For Ti3PtSi4 (Pm), the question is which strain along [001] under uniaxial stress gives a volume per atom of 14.669 Å³ within 0.010 Å³. It is answered with r2SCAN calculations, run in VASP. For this question the available settings are -4.5, -3, -1.5 and 0 %. No other values can be computed.

The result of the first run, at 0 %, is 14.748 Å³. Here the value is too high, and stretching a crystal usually gives it more volume. This points to -3 % as the next setting, which yields 14.587 Å³. Drawing a straight line through the two latest points puts the target at roughly -1.5 %. At -1.5 %, the nearest available setting, the result is 14.665 Å³. The result lies within the tolerance, and the search stops here.